**Finding the pressure that gives TiSi2 (Fddd) the lattice parameter b we want**

Here we're looking for the pressure that gives TiSi2 (Fddd) a lattice parameter b of 8.1303 Å, within 0.0100 Å. The calculations are done with SevenNet-l3i5 in SevenNet. Keep in mind that the choices are 0, 3, 6 and 9 GPa. We can't do a run at any other setting.

The first run, at 9 GPa, gives 8.0680 Å. The value so far is too low, and we know that pressure usually shortens the lattice parameters. That points us to 6 GPa, which gives 8.1293 Å. So 6 GPa is the answer, with 8.1293 Å. That took two runs.